This entry tracks the search for the biaxial strain in the (100) plane that brings the strain normal to the plane of CaMgF4 (P4/mmm) to -0.95 %, within 0.20 %, using PET-OMat-S calculations in UPET. The available runs cover -2, -1, +1 and +2 %, and nothing in between or beyond.

Starting at +2 %, we get -1.83 %. The value so far is too low. Since a crystal that is stretched in a plane usually gets thinner across it, the next setting to try is +1 %, which gives -0.93 %. That is within the tolerance, so the search stops here.